Question: what biaxial strain in the (001) plane gives HfTi2NbO8 (Pmmm) a volume per atom of 11.27 Å³, within 0.03 Å³? Runs at several settings with MACE-MPA-0 in MACE 0.3.16 answer it. Possible runs are restricted to the settings -3.6, -2.4, -1.2 and 0 %.

A first calculation at −3.6 % gives 11.07 Å³. Current value: too low. Because stretching a crystal usually gives it more volume, the search moves toward −2.4 %. Result: 11.27 Å³. With this, the target 11.27 Å³ is met within the tolerance. The search is complete.